At what biaxial strain in the (0001) plane does the volume per atom of GaBiO3 (R3c) reach 11.673 Å³, to within 0.020 Å³? We answer this with calculations using PBEsol in VASP. Calculations can only be run at the following settings: -2.25, -1.5, -0.75 and 0 %.

We start at 0 %, which gives 12.047 Å³. Our value is too high. It is known that stretching a crystal usually gives it more volume, so the search continues with -1.5 %. This gives 11.804 Å³.

From a straight line through the two most recent points, the target lies near -2.31 %. At -2.25 %, the nearest available setting, the result is 11.686 Å³. This result is close enough to the target, so no further runs are needed.